**Searching crystals of four elements for a given mean nearest-neighbour distance**

The question is which of 15 crystals of four elements has a mean nearest-neighbour distance of 2.588 Å, within 0.030 Å. To answer it, the mean nearest-neighbour distance is calculated with rev-vdW-DF2 in VASP, one candidate after the other.

Each candidate is listed here with its mean atomic mass, which needs no new calculation.

```
candidate	mean atomic mass (u)
NbWTe2Se2 (P-6m2)	115.0
NbMoTeSe3 (P3m1)	92.2
CdSnP2S6 (R-3)	48.5
AlGa2BN4 (P3m1)	29.2
GaIn3As2P2 (P-4m2)	78.2
GeSnPI (Pmn2_1)	87.3
AuGe2SbO5 (P3m1)	60.4
Re2TeSe2S (P3m1)	115.0
GeSnBi4Se8 (C2/m)	118.5
CdPbSeS (Amm2)	107.7
TaWMo2Se8 (Pmm2)	99.0
AlAuAsCl (P3m1)	83.6
Nb2PtSe4S2 (P3m1)	84.5
NbPtTe2Se2 (P3m1)	116.9
VMo3Te4Se4 (Cm)	97.1
```

Earlier results indicate that, for crystals of four elements, the mean nearest-neighbour distance is mostly larger where the mean atomic mass is higher. The choice of candidates follows this pattern.

First in line is NbWTe2Se2, with a calculated value of 2.674 Å. The result lies above the target. The next candidate therefore has a lower mean atomic mass: CdPbSeS, at 107.7 u, which gives 2.750 Å. Contrary to the rule of thumb, CdPbSeS took the value further from the target. The mean atomic mass is clearly not all that counts, and the search continues. Since the value is too high, we turn to NbMoTeSe3, with a lower mean atomic mass of 92.2 u. The result is 2.607 Å. This crystal meets the target within the tolerance, which ends the search after three runs.